This search determined the pressure at which the basal-plane lattice thermal conductivity at 300 K of GaAlN2 (P3m1) equalled 227.8 W/(m K) within 2.0 W/(m K), using PET-OMAD-S in UPET. At no setting other than 0, 3, 6, 9 and 12 GPa was a run possible.

The search began at 9 GPa, where the calculation gave 221.1 W/(m K). The result was too low, and by itself it could not show the direction to take. A run at 3 GPa followed and gave 198.9 W/(m K). From the last two runs, a linear estimate placed the target at roughly 10.8 GPa. The nearest setting available was 12 GPa, which gave 228.9 W/(m K). This met the tolerance, and the search stopped after three runs.